At which biaxial strain in the (100) plane does the minimum optical phonon frequency of TaAl3 (I4/mmm) reach 174.0 cm⁻¹, within 0.4 cm⁻¹? Calculations with PET-OMat-S in UPET 0.3.1 answer the question. Calculations are available only at -1.5, -1, -0.5 and 0 %.

Starting at -1 %, the result is 171.0 cm⁻¹. Too low so far. A second run at 0 % is needed to see which way to go, and it gives 165.9 cm⁻¹.

By a linear estimate from the last two runs, the target lies at about -1.59 %. The closest setting that can be used is -1.5 %, and it gives 173.9 cm⁻¹. The result is within the tolerance, and with that the search is complete after three runs.